The objective is a mean nearest-neighbour distance of 2.3804 Å for VMoS4 (P-6m2), to within 0.0006 Å, by adjusting the biaxial strain in the (0001) plane. Each run is a PBE+D3(BJ) calculation in VASP 6.6.1. Calculations are available only at the following settings: 0, +0.5, +1 and +1.5 %.

An initial run is made at 0 % and gives 2.3686 Å.

The value so far is too low. Since stretching a crystal usually moves its atoms apart, the next run uses +0.5 %, which gives 2.3725 Å.

A linear estimate from the last two runs places the target near +1.51 %. The run is therefore made at +1.5 %, the closest available setting, and gives 2.3806 Å.

This is within the tolerance of the target, and the search ends.

The table below lists each run described above, in the order performed.

```
strain (%)  mean nearest-neighbour distance (Å)
0                                        2.3686
0.5                                      2.3725
1.5                                      2.3806
```